The task is to find the strain along [0001] under uniaxial stress that brings the volume per atom of Zn2TeS (R3m) to 23.91 Å³, within 0.01 Å³. Each run uses r2SCAN in GPAW 26.7.0. Only the settings 0, +0.75, +1.5 and +2.25 % are available for this search.

The search begins at 0 %, which yields 23.72 Å³. The value so far is too low. Since stretching a crystal usually gives it more volume, the search moves to +0.75 %, which gives 23.82 Å³. The last two runs, joined by a straight line, point to about +1.42 %. The search takes +1.5 %, the nearest available, and obtains 23.91 Å³. This meets the target of 23.91 Å³ within the tolerance, so no further run follows.

The table that follows collects the runs described above in chronological order.

| strain (%) | volume per atom (Å³) |
|---|---|
| 0 | 23.72 |
| 0.75 | 23.82 |
| 1.5 | 23.91 |